Which of 10 crystals that contain cadmium comes to a mean nearest-neighbour distance of 2.71 Å, give or take 0.01 Å? To find out, PBEsol+D3(BJ) calculations in GPAW are run for one candidate at a time.

What is known beforehand is the mean atomic mass of each candidate, as given below.

```json
[
  {"candidate": "Zn2CdSeS2", "structure": "P3m1", "mean atomic mass (u)": 64},
  {"candidate": "CdPbS2", "structure": "R-3m", "mean atomic mass (u)": 96},
  {"candidate": "KCdF3", "structure": "cubic perovskite", "mean atomic mass (u)": 42},
  {"candidate": "CdS", "structure": "zinc blende", "mean atomic mass (u)": 72},
  {"candidate": "MgCdSe2", "structure": "P3m1", "mean atomic mass (u)": 74},
  {"candidate": "ZnCd3Te4", "structure": "P-43m", "mean atomic mass (u)": 114},
  {"candidate": "CdCu2GeSe4", "structure": "I-42m", "mean atomic mass (u)": 79},
  {"candidate": "ZnCdSeS", "structure": "Pmm2", "mean atomic mass (u)": 72},
  {"candidate": "CdHgSeS", "structure": "Pmm2", "mean atomic mass (u)": 106},
  {"candidate": "MgCdSeS", "structure": "Pmm2", "mean atomic mass (u)": 62}
]
```

Among crystals that contain cadmium, a higher mean atomic mass has generally gone together with a larger mean nearest-neighbour distance in earlier results, which helps to decide which candidate to try.

The calculation for KCdF3, the first candidate, yields a mean nearest-neighbour distance of 2.36 Å.

Since the result lies below the target, the next candidate should have a higher mean atomic mass. The crystal CdPbS2, with 96 u, gives 2.74 Å.

To bring the result down, a crystal with a lower mean atomic mass is needed, and CdCu2GeSe4, with a mean atomic mass of 79 u, gives 2.40 Å.

After three runs, the closest result remains that of CdPbS2, at 2.74 Å. The search rule and the values obtained so far indicate that the wanted crystal has a mean atomic mass between 79 u and 96 u, and as no untried candidate lies in that range, the search ends without a match.